We search for the pressure at which the density of GeSn2C (P-4m2) equals 6.215 g/cm³ within 0.020 g/cm³, using PBE+D3(BJ)+SOC in VASP. Runs can only be done at 0, 2, 4 and 6 GPa. Nothing in between is available.

We start at 6 GPa and obtain 6.490 g/cm³.

We know that pressure raises the density. With the value so far too high, the next setting to try is 2 GPa. It gives 6.220 g/cm³. That is close enough to the target of 6.215 g/cm³, so the search stops here after two runs.